Here we're looking for the biaxial strain in the (001) plane that gives ZrHf3O8 (I-42m) a density of 9.24 g/cm³, within 0.02 g/cm³. The calculations are done with PBE in VASP. We can only run it at -1, 0, +1 and +2 %, so those are the settings to pick from.

We start at +1 % and get 9.09 g/cm³. The value so far is too low, and we know that stretching a crystal usually lowers its density. That points us to -1 %, which gives 9.38 g/cm³. A linear estimate based on the last two runs says about 0.0 %. The nearest setting we have is 0 %, giving 9.24 g/cm³. So we're within the tolerance, and that ends the search.